The aim is to find, among 13 crystals that contain selenium, one with a mean nearest-neighbour distance of 2.4909 Å to within 0.0100 Å. Candidates are calculated one after another using PBE+D3(BJ) in VASP. The mean atomic mass is already known for every candidate and is listed below.

```
candidate	mean atomic mass (u)
In3Sb3Te5SeS3 (Cm)	101.5
Li2H2SeO (Pm)	18.5
W2Se3S (P2_1/m)	106.1
ZrMoTe2Se2 (P3m1)	100.1
NbMo2Se3S3 (P3m1)	68.7
In2TeSeS (R3m)	93.7
HfPtTeSe3 (P3m1)	123.0
Ga3In5Te3Se5 (Cm)	97.6
In4TeSe2S (Pm)	97.1
WMo3Se5S3 (P3m1)	80.2
Mo4Se7S (Pm)	80.7
Ta2Pt2Se3S5 (Pm)	95.8
Ga4In4Se7S (Pm)	82.7
```

Earlier results for crystals that contain selenium show that those with a higher mean atomic mass mostly have a larger mean nearest-neighbour distance, and this guides the choice.

1. Calculation begins with Ga3In5Te3Se5, which gives 2.6155 Å.
2. The value is above the target. Moving to a lower mean atomic mass, the search turns to In2TeSeS (93.7 u), which gives 2.7698 Å.
3. The rule of thumb fails for In2TeSeS, whose result moved away from the target, indicating that the mean atomic mass does not account for everything. More candidates follow. Because the last result is too high, NbMo2Se3S3 is chosen next for its lower mean atomic mass, 68.7 u. It yields 2.4639 Å.
4. The last two results, on a straight line, point to a mean atomic mass near 70.9 u. Among the candidates not yet calculated, WMo3Se5S3 (80.2 u) lies nearest and gives 2.4670 Å.
5. Because the last result is too low, Ga4In4Se7S is chosen next for its higher mean atomic mass, 82.7 u. It yields 2.5481 Å.
6. This is too high, so a crystal with a lower mean atomic mass comes next: Mo4Se7S, whose mean atomic mass is 80.7 u. It gives 2.4949 Å.

Since its value falls within the tolerance, this crystal is the one sought.